Using ABINIT with PBEsol, we screen 8 crystals with the zinc-blende structure one by one for a Fermi velocity of 7.1 ×10⁵ m/s within 0.2 ×10⁵ m/s. The volume per atom of each candidate is known from earlier calculations, as listed below.

| candidate | volume per atom (Å³) |
|---|---|
| TaN | 13.07 |
| VN | 10.53 |
| TiSb | 29.43 |
| TaGe | 24.15 |
| GePb | 31.71 |
| MnN | 9.29 |
| LiO | 10.45 |
| CoSi | 15.90 |

Earlier results for crystals with the zinc-blende structure show that a larger volume per atom mostly goes with a higher Fermi velocity, which guides the choice. For LiO, the first candidate, the Fermi velocity is 1.7 ×10⁵ m/s. This is too low, so a crystal with a larger volume per atom follows: GePb (31.71 Å³), giving 8.3 ×10⁵ m/s. The linear estimate is a volume per atom of about 27.84 Å³. TiSb, whose volume per atom is 29.43 Å³, comes nearest and gives 2.1 ×10⁵ m/s. The search ends without a match. The results so far and the guiding rule place the wanted volume per atom between 29.43 Å³ and 31.71 Å³, but no untried candidate falls in this interval. The closest result is that of GePb, at 8.3 ×10⁵ m/s.